### Screening crystals that contain lead by volume per atom

This search covers 15 crystals that contain lead. The target is a volume per atom of 14.62 Å³, within 1.00 Å³. We run PBEsol in VASP for one candidate at a time. We already know the mean atomic mass of all candidates. The table gives it.

```
candidate	mean atomic mass (u)
MgPb4Te3Se2 (I-4m2)	139.4
Si3PbC4 (R3m)	42.4
Pb6SeS5 (C2/m)	123.5
SrSc2PbO6 (P4/mmm)	48.1
Si6PbC7 (R3m)	32.8
Ti2SnPb3O9 (Pmm2)	65.3
HfPbN2 (P4/nmm)	103.4
BaCdPb2 (Amm2)	166.0
HfTi2Pb3O9 (Cmm2)	69.3
ZnHg2PbS4 (R3m)	100.2
CsPbBr3 (I4/mcm)	116.0
ScPb2BiO6 (P4/mmm)	76.4
MgIn2Pb (P6_3/mmc)	115.3
Zn4PbS5 (R3m)	62.9
Hg3Pb2SeS4 (Imm2)	122.3
```

This rule holds for crystals that contain lead in earlier results: if the mean atomic mass is higher, the volume per atom is mostly larger too. It guides the search. We start with ZnHg2PbS4. Its volume per atom comes out as 25.64 Å³. The result is too high, so we go to a lower mean atomic mass. The next candidate is Zn4PbS5 (mean atomic mass 62.9 u). We get 21.49 Å³. The result is too high. Next comes a crystal with a lower mean atomic mass. We take Si6PbC7 (32.8 u) and get 11.32 Å³. From the last two points, a straight line suggests a mean atomic mass near 42.6 u. We take Si3PbC4, which has 42.4 u. The result is 12.32 Å³. The result is too low. Next comes a crystal with a higher mean atomic mass. We take SrSc2PbO6 (48.1 u) and get 13.68 Å³. This value is close enough to 14.62 Å³. We have found our crystal.